# Among crystals that contain gallium, a crystal with the wanted effective hole mass

This search covers 9 crystals that contain gallium and looks for an effective hole mass of 0.57 mₑ within 0.01 mₑ, using HISS+SOC as implemented in the unnamed code for one candidate after another.

The following table collects the band gap of the candidates from earlier calculations.

```
candidate        structure  band gap (eV)
Ga5As4P               Imm2          2.021
Li2Ga2SeS3              C2          4.491
LiGaSeS         I2_12_12_1          4.189
Li2Ga2Se3S              C2          3.855
Al3Ga2InSb6           P3m1          0.647
LiGaSe2              I-42d          3.588
Al5Ga2InSb4As4          P1          0.753
Al3Ga2InP6            P3m1          2.193
Al5GaIn2Sb4As4          P1          0.776
```

For crystals that contain gallium, earlier results show an effective hole mass that is mostly larger where the band gap is larger. We let this guide which candidate to try.

1. We begin with LiGaSeS and obtain 0.54 mₑ.
2. Below target, so we go to Li2Ga2SeS3, whose band gap is larger at 4.491 eV. Result: 0.57 mₑ.

The result lies within the tolerance, so this crystal is the one we wanted.